### Nb2MnSi6 (C222): adjusting the biaxial strain in the (001) plane to obtain a set maximum atomic spin moment

Using PBE in VASP, we searched for the biaxial strain in the (001) plane at which the maximum atomic spin moment of Nb2MnSi6 (C222) came to 1.12 μB, within 0.01 μB. The only settings at which runs could be carried out were 0, +1, +2 and +3 %.

At 0 %, the first calculation gave 0.98 μB.

The value from the first run was too low, and that run had been made at one end of the range of settings. This left only settings on one side, and of these +1 % was run next, giving 1.04 μB.

A linear estimate based on the last two runs gave about +2.3 %. The run at the nearest available setting, +2 %, gave 1.12 μB.

As this was close enough to 1.12 μB, the search was finished.

The table below gives every run that was made, in the order in which it was done.

| strain (%) | max. spin moment of an atom (μB) |
|---|---|
| 0 | 0.98 |
| 1 | 1.04 |
| 2 | 1.12 |